We sought, among 11 crystals that contain zirconium, a crystal with a mean nearest-neighbour distance of 2.230 Å to within 0.020 Å. Candidates were calculated one after another with PET-OMat-S using UPET. The mean atomic mass of each candidate is already known and is listed below.

| candidate | structure | mean atomic mass (u) |
|---|---|---|
| ZrNi5 | F-43m | 64.1 |
| Zr2HfO6 | Immm | 50.8 |
| Zr3HfS8 | I-42m | 59.1 |
| Zr3Hf4C3N4 | I4mm | 77.1 |
| ScZrN2 | Pmmn | 41.0 |
| Zr3Si2GeN8 | Pm | 36.8 |
| ZrTi2VSi4 | Pmmm | 43.8 |
| ZrNb5N6 | R32 | 53.3 |
| ZrHf2Al3Ni3 | Amm2 | 78.4 |
| ZrTiC | R3m | 50.4 |
| ZrRu2 | P6_3/mmc | 97.8 |

Earlier results for crystals that contain zirconium show that those with a higher mean atomic mass mostly have a larger mean nearest-neighbour distance. This trend was used to guide the choice among the candidates.

1. The first candidate, Zr3Si2GeN8, gives a mean nearest-neighbour distance of 1.863 Å.
2. With the value below the target, the search moved to ZrNi5, a crystal with a higher mean atomic mass (64.1 u), which gives 2.488 Å.
3. Linear estimation from the two most recent results points to a mean atomic mass of about 52.8 u. Among the remaining crystals, ZrNb5N6, with 53.3 u, is closest and gave 2.219 Å.

This crystal thus satisfies the target of 2.230 Å within the tolerance and is the one sought.